The task is to find the share of Pt replaced by Pd at which SrPt5 (P6/mmm) has a density of states near the Fermi level of 0.785 states/eV per atom, to within 0.009 states/eV per atom. Each run uses PBE in FLEUR MaX-R8.1. Before these calculations, all structures were relaxed with a different method, PBEsol. Runs can only be done at 0, 20, 60, 80 and 100 %. Nothing in between is available.

The first run, at 100 %, gives 0.833 states/eV per atom.

With the first run at an extreme setting giving too high a value, there was only one way to go, and 80 % was run next, giving 0.791 states/eV per atom.

That is close enough to the target of 0.785 states/eV per atom, so the search stops here after two runs.